Using r2SCAN in VASP, we look for the biaxial strain in the (001) plane at which HfO2 (I4_1/amd) has a mean nearest-neighbour distance of 2.044 Å, give or take 0.001 Å. The workflow can run calculations only at -1, -0.5, 0, +0.5 and +1 %.

The first run, at 0 %, gives 2.051 Å. The next run uses -1 %. It was chosen because the value so far is too high and because stretching a crystal usually moves its atoms apart. The result is 2.038 Å.

Drawing a straight line through the last two results, we expect the target near -0.54 %. We run the closest available setting, -0.5 %, and get 2.044 Å. This meets the target within the tolerance, and the search is complete after three runs.